### The film height of ZrS2 (single layer) as a function of biaxial strain in its plane

Using r2SCAN in GPAW, we search for the biaxial strain in its plane that gives ZrS2 (single layer) a film height of 2.910 Å, within a tolerance of 0.005 Å. Calculations can be done at -1.5, -0.75, 0, +0.75 and +1.5 % and at no other settings.

The first run, at 0 %, gives 2.872 Å. That is too low, and one run cannot tell us which way to go, so we try -0.75 % next. It gives 2.897 Å.

The direction was right, but we are not there yet. At -1.5 %, further on, we get 2.922 Å. The target of 2.910 Å lies between the results for -1.5 % and -0.75 %, but neither is within the tolerance. The closest is -1.5 %, with 2.922 Å. A straight line between the two results would reach the target at about -1.14 %.